## Finding the biaxial strain in the (0001) plane that gives HfWSiC (R3m) a chosen density of states near the Fermi level

My aim was to find the biaxial strain in the (0001) plane for which the density of states near the Fermi level of HfWSiC (R3m) comes to 0.34 states/eV per atom with an accuracy of 0.01 states/eV per atom. I did this with PBEsol in VASP. Only -1.6, -0.8, 0, +0.8 and +1.6 % could be used as settings in my runs.

The first calculation was at 0 %, and the result was 0.42 states/eV per atom. With the value too high and only one point so far, I needed a second run to see the trend. At -1.6 % I got 0.54 states/eV per atom. Using the last two runs for a linear estimate, I expected the target at roughly +1.07 %. At +0.8 %, the closest setting I had, the result was 0.36 states/eV per atom. To go further in the same direction, I ran +1.6 % next and obtained 0.30 states/eV per atom. I found no setting that works. The neighbouring settings +0.8 % and +1.6 % give results on either side of 0.34 states/eV per atom, yet both are outside the tolerance. Of the two, +0.8 % comes closest with 0.36 states/eV per atom, and a linear estimate puts the target at about +1.07 %.